To find the biaxial strain in the (11-20) plane at which ScGaO3 (P6_3/mmc) has a band gap of 3.63 eV (within 0.02 eV), I ran a series of r2SCAN calculations in the unnamed code. It should be said that the calculations are restricted to -2.4, -1.2, 0, +1.2 and +2.4 %.

At 0 %, the calculation gives 3.55 eV. Too low, but with only one run the direction is unknown. A run at -1.2 % gave 3.64 eV. With the result inside the tolerance, the search stops at this point.